Using GPAW with r2SCAN, we search for the biaxial strain in the (0001) plane at which the effective electron mass of K3Cu3As2 (R-3m) equals 0.34 mₑ within 0.01 mₑ. Calculations can only be run at the following settings: -3, -1.5, +1.5 and +3 %.

The first calculation is made at +3 % and gives 0.44 mₑ. At the extreme setting the value is too high. With no setting further out to try, the search has to continue on the opposite side, and +1.5 % is the next candidate. Its result is 0.43 mₑ. Not far enough yet, so the next run goes further, to -3 %. The result is 0.31 mₑ. A linear estimate from the last two runs puts the target at about -1.9 %. The nearest setting we can use is -1.5 %, giving 0.34 mₑ. That is within the tolerance, so the search finishes after four runs.